The task in this exercise is to find the biaxial strain in the (001) plane that brings the volume per atom of NiPdGe2 (Pmn2_1) to 14.327 Å³, to within 0.020 Å³, using r2SCAN as implemented in VASP. Calculations are available only at the following settings: -4.5, -3, -1.5 and 0 %.

The first run, at 0 %, gives 14.802 Å³. So far the result is too high. We know that stretching a crystal usually gives it more volume. Following that, the next run uses -1.5 % and yields 14.607 Å³. From a linear estimate based on the last two results, the target lies near -3.7 %. At -3 %, the closest setting, the result is 14.427 Å³. A straight line through the last two runs reaches the target at about -3.8 %. The nearest available setting is -4.5 %, which gives 14.318 Å³. Since this result is within the tolerance of the target, no further run is needed.